## Films that contain selenium: search for a crystal with the required ionisation energy

This record covers a search among 11 films that contain selenium for an ionisation energy of 7.4 eV within 0.1 eV. The ionisation energy of each candidate was calculated individually, using PBE0@PBE in GPAW. All calculations used structures previously relaxed at the PBEsol level.

Earlier calculations had given the following values of band gap for the candidates.

| candidate | crystal structure | film | band gap (eV) |
|---|---|---|---|
| BaSeO3(100) | P2_1/m | 8.9 Å | 5.89 |
| CdSe(11-20) | wurtzite | 6.4 Å | 3.29 |
| ZnHgSeS(11-20) | R3m | 8.1 Å | 2.82 |
| Cd2TeSe(11-20) | P3m1 | 8.9 Å | 2.93 |
| TlBiTeSe(11-20) | R3m | 6.5 Å | 1.29 |
| BaSeS3(001) | P2_1/m | 13.6 Å | 2.72 |
| CsBSe3(001) | P2_1/c | 5.9 Å | 3.36 |
| Y3P3Se2O10(100) | – | 10 Å, Se at the surface | 3.73 |
| SnPbSeS(11-20) | R3m | 4.2 Å | 2.57 |
| Mg2Zn2SeS3(11-20) | P3m1 | 3.9 Å | 4.72 |
| Pb5Te2Se3(100) | C2/m | 6.4 Å | 2.04 |

Previous results for films that contain selenium had shown that a larger band gap was mostly accompanied by a higher ionisation energy, and the next pick was based on this. The first candidate was SnPbSeS(11-20), with an ionisation energy of 5.4 eV. The value was below the target. Mg2Zn2SeS3(11-20) followed, with a larger band gap of 4.72 eV, and yielded 7.4 eV. Mg2Zn2SeS3(11-20) gave 7.4 eV and met the target. The search was closed after two runs.